The mean nearest-neighbour distance of In2AsP (P-4m2) as a function of shear strain between [110] and [001]: locating the target

For In2AsP (P-4m2), we are looking for the shear strain between [110] and [001] that gives a mean nearest-neighbour distance of 2.6070 Å within 0.0006 Å. Each run is a PBE calculation in VASP. Only 0, +1.5, +3 and +4.5 % are open to us as settings for the runs.

First up is the run at +4.5 %, which gives 2.6028 Å.

A value that is too low from the very end of the range narrows things down to one side. Our next run therefore used +3 %, and it returned 2.6071 Å. We are now within the tolerance of the target, so no further runs are needed. In total the search took two runs.